## The strain normal to the plane of Ti2CrN3 (Immm) as a function of biaxial strain in the (001) plane, with a search for a target value

I look for the biaxial strain in the (001) plane at which the strain normal to the plane of Ti2CrN3 (Immm) comes to −0.79 %, within 0.20 %, using SevenNet-0 in SevenNet 0.13.0. Runs were possible only at -1.6, -0.8, +0.8 and +1.6 %, so the answer is limited to these settings.

The first run, at +1.6 %, gives −1.75 %. Because a crystal that is stretched in a plane usually gets thinner across it and the current value is too low, the next setting to try is +0.8 %. It gives −0.92 %. This result is within the tolerance, which ends the search after two runs.